# Screening crystals that contain selenium for a target refractive index

Which of these 11 crystals that contain selenium has a refractive index of 2.575, within 0.020? The refractive index is calculated with r2SCAN in the unnamed plane-wave code, one candidate at a time. The table below lists the minimum direct gap of each candidate, as found in earlier calculations.

```
candidate           minimum direct gap (eV)
BeCu2SiSeS3 (Cm)                        1.7
ZnIn2Se4 (I-4)                          1.5
Mg4Se3S (P-6m2)                         2.9
AlCuSe2 (P6_3/mmc)                      1.5
MgSe (P4_2/mnm)                         3.3
ZnSe (zinc blende)                      1.9
AlGaSe5 (I-4)                           2.1
Mg4Te3Se (Pm)                           2.7
MgSe (wurtzite)                         3.4
Na3Y3Se5S (Cm)                          2.8
SeO2 (P2_12_12_1)                       3.8
```

Earlier results for crystals that contain selenium show that those with a larger minimum direct gap mostly have a lower refractive index. This helps decide which candidate to try next.

1. A first calculation for SeO2 gives a refractive index of 1.939.
2. The result is below the target, so the next candidate should have a smaller minimum direct gap. AlGaSe5, with 2.1 eV, comes out at 2.940.
3. Drawing a straight line through the last two points, the target should sit near a minimum direct gap of 2.7 eV. Mg4Te3Se is nearest among those left, with 2.7 eV, and comes out at 2.196.

No match this time. For the target (2.575), the results and the selection rule point to a minimum direct gap somewhere between 2.1 eV and 2.7 eV, and none of the candidates left to try lies there. Closest so far: AlGaSe5, with 2.940.